Search over biaxial strain in the (110) plane for a chosen mean nearest-neighbour distance of AlGaNi2 (P4/mmm)

Target for AlGaNi2 (P4/mmm): a mean nearest-neighbour distance of 2.521 Å, within 0.001 Å. I vary the biaxial strain in the (110) plane and calculate each setting with PBE in VASP 6.6.1. My calculations are restricted to -2, -1, 0, +1 and +2 %, so the answer has to come from those runs.

The first setting I try is 0 %. Result: 2.515 Å. The value so far is too low. Since stretching a crystal usually moves its atoms apart, I moved to +2 %, which gives 2.527 Å. Taking the last two points as a straight line puts the target at roughly +1.0 %, so I go to +1 %, the nearest setting. It gives 2.521 Å. That is within the tolerance, so I stop here after three runs.